## The strain along [0001] under uniaxial stress that gives LaRu3Si2 (P6/mmm) a chosen transverse strain

Here, PBE calculations in the unnamed code locate the strain along [0001] under uniaxial stress that gives LaRu3Si2 (P6/mmm) a transverse strain of -1.06 % to within 0.10 %. Runs are possible at -3, -1.5, +1.5 and +3 % only.

The search begins at +1.5 %, which yields -0.58 %.

The current value is too high. It is known that a crystal that is stretched in one direction usually shrinks across it. This points the search to +3 %, and the run there gives -1.10 %. This lies within the tolerance, so the search stops here.